The strain along [0001] under uniaxial stress at which KZnAs (P6_3/mmc) reaches the mean nearest-neighbour distance I was after

For KZnAs (P6_3/mmc), I searched for the strain along [0001] under uniaxial stress that sets its mean nearest-neighbour distance to 2.7928 Å, within 0.0009 Å, using PBEsol in GPAW 26.7.0. I could only run the calculations at 0, +1.2, +2.4 and +3.6 %, so the answer has to come from those settings.

I began with 0 %, which gives 2.7807 Å. So far the value was too low. It is well established that stretching a crystal usually moves its atoms apart, so the next setting to try was +2.4 %, and it gave 2.7924 Å. This is within the tolerance, so the search is over.